Of 14 films that contain gallium, the one whose electron affinity equals 3.609 eV to within 0.050 eV is to be identified. Calculations are done singly, with r2SCAN using VASP. The crystal structures were relaxed beforehand with PBE.

The table below lists the band gap of the candidates, taken from previous calculations.

| candidate | crystal structure | film | band gap (eV) |
|---|---|---|---|
| Al3GaPN3(11-20) | P3m1 | 6.6 Å | 1.5 |
| AlGa2B2P5(11-20) | R3m | 7.2 Å | 1.2 |
| AlGaSbAs(11-20) | R3m | 10.6 Å | 0.8 |
| AlGaBiSb(11-20) | – | 9 Å, Bi at the surface | 0.8 |
| Li3Al2GaO6(10-10) | P31m | 4.6 Å | 2.8 |
| Ga5Sb2As2P(100) | Imm2 | 6.3 Å | 0.5 |
| GaInTe2(11-20) | R-3m | 8.6 Å | 0.3 |
| GaIn5As6(010) | Cm | 13.0 Å | 0.8 |
| AlGa2In2P5(11-20) | R3m | 4.0 Å | 2.2 |
| Al3Ga2As5(100) | – | 8 Å, As at the surface | 1.5 |
| GaSb(110) | zinc blende | 17.6 Å | 0.6 |
| GaIn3Sb4(010) | Cm | 11.6 Å | 0.7 |
| Al6Ga4Sb5As5(100) | – | 8 Å, Sb at the surface | 0.8 |
| Al4GaP5(100) | I-4m2 | 5.8 Å | 0.7 |

Earlier results for films that contain gallium show that those with a larger band gap mostly have a smaller electron affinity. This trend guides the choice of candidates here. For AlGaBiSb(11-20), the first candidate, the calculation gave 3.840 eV. The result exceeds the target. The next candidate is therefore AlGa2B2P5(11-20), whose band gap is larger at 1.2 eV. Its result was 4.356 eV. For AlGa2B2P5(11-20), the result moved in the wrong direction. This shows that the band gap is not all that matters. The search continues with the remaining candidates. As the value is too high, the search moved to a larger band gap, choosing AlGa2In2P5(11-20) (2.2 eV). The calculation gave 3.635 eV. AlGa2In2P5(11-20) meets the target of 3.609 eV, with 3.635 eV. The search took three runs.